# Mg3Al2O6 (R3m): adjusting pressure to reach a given volume per atom

Target: a volume per atom of 10.40 Å³ for Mg3Al2O6 (R3m), to within 0.05 Å³, by varying the pressure. Calculations were done with PBEsol in VASP 6.6.1. The settings open to us are limited to 0, 4, 8 and 12 GPa.

The first run, at 4 GPa, gives 10.26 Å³. At this stage the value is too low. Given that pressure lowers the volume per atom, the next setting is 0 GPa, at 10.51 Å³. No setting meets the tolerance. The target of 10.40 Å³ lies between the results for the neighbouring settings 0 GPa and 4 GPa, but neither is close enough. The closer is 0 GPa, at 10.51 Å³. A straight line between the two results reaches the target at about 1.8 GPa.